We searched 14 crystals of three elements for a mean nearest-neighbour distance of 2.02 Å within 0.02 Å, running r2SCAN+rVV10 in the unnamed plane-wave code on one candidate at a time.

For guidance, the mean atomic mass was already available for every candidate, as listed.

| candidate | structure | mean atomic mass (u) |
|---|---|---|
| LaAlO3 | cubic perovskite | 43 |
| TiTaRu2 | P2/m | 108 |
| Pb2TeSe | Pmmm | 155 |
| Mn3Cr3Ir2 | P-6m2 | 88 |
| ZrHf3O8 | I-42m | 63 |
| TiGeO3 | cubic perovskite | 34 |
| Co4SiGe3 | Cm | 60 |
| ZnCd2S3 | Imm2 | 64 |
| SrZrO3 | Imma | 45 |
| V4C3O | Cmmm | 32 |
| In3NiCu | P3m1 | 93 |
| InCu2Sb | P-6m2 | 91 |
| SiPbC2 | P3m1 | 65 |
| AlIn2As3 | P3m1 | 80 |

In earlier results for crystals of three elements, the mean nearest-neighbour distance was mostly larger when the mean atomic mass was higher. The candidates were chosen with this in mind. The first candidate was In3NiCu, with a mean nearest-neighbour distance of 2.62 Å. The value exceeded the target, so we moved to a lower mean atomic mass and took V4C3O (32 u), which gave 2.02 Å. V4C3O met the target with 2.02 Å, after two runs.